# Exercise: setting the density of GaCuSiO4 (Cc) by changing the biaxial strain in the (001) plane

In this exercise, we look for the biaxial strain in the (001) plane at which GaCuSiO4 (Cc) has a density of 4.43 g/cm³, to within 0.01 g/cm³. The calculations use PBE in VASP 6.6.1. The available runs cover -1.5, 0, +1.5 and +3 %, and no other settings.

At -1.5 %, the first calculation gives 4.61 g/cm³. The current value is too high. We know that stretching a crystal usually lowers its density. That points to +1.5 % as the next setting, and it gives 4.43 g/cm³. The result is within the tolerance, and the search is finished after two runs.